At which thickness of a film with (11-20) faces does the surface energy of ScAlN2 (P3m1) come to 1.39 J/m², within a tolerance of 0.01 J/m²? Calculations with PBE, carried out in Quantum ESPRESSO 7.5, are used to answer this. Runs were possible at 5, 6.7, 8.3 and 10 Å only, and the discussion below is confined to these settings.

A first run is made at 10 Å, yielding 1.35 J/m². An extreme setting was chosen for the first run, and the result falls short of the target. Consequently the search is confined to one side of the range. The next run, at 6.7 Å, returns 1.41 J/m². Since the results at 6.7 Å and 10 Å bracket the target, an intermediate setting, 8.3 Å, is chosen next. The result is 1.39 J/m². This is sufficiently close to the target value of 1.39 J/m², and the search ends here.